**Reaching a chosen lattice parameter c in MgZnO2 (P3m1) by adjusting pressure**

We want to find the pressure at which MgZnO2 (P3m1) attains a lattice parameter c of 10.5002 Å, to within 0.0100 Å. This is done with a series of calculations using PBE+D3 in SIESTA 5.4.2. Runs can be made at 0, 2.5, 5, 7.5 and 10 GPa, but not at values in between or beyond these.

Starting at 10 GPa, we obtain 10.1992 Å.

The result up to this point is too low. It is known that pressure usually shortens the lattice parameters, so the setting has to be shifted accordingly, and with 7.5 GPa the calculation gives 10.2639 Å.

Drawing a straight line through the two latest results, we expect the target near -1.6 GPa. We therefore run at 0 GPa, the closest setting available, and obtain 10.4951 Å.

This meets the target of 10.5002 Å within the tolerance, and so the search is finished.